The target here is a density of 7.624 g/cm³ for FeSe (NiAs type), accepted within 0.004 g/cm³. Runs at different values of the strain along [1-100] under uniaxial stress are calculated with PBEsol in GPAW until one meets it. Calculations are possible at -1.5, -0.75, 0, +0.75 and +1.5 %. Settings in between these values are not covered.

Starting at 0 %, the calculation returns 7.584 g/cm³.

Because stretching a crystal usually lowers its density, and the value so far is too low, the workflow moves to −1.5 %. This run gives 7.624 g/cm³.

This meets the target: at −1.5 %, the result is 7.624 g/cm³. In total, two runs were needed.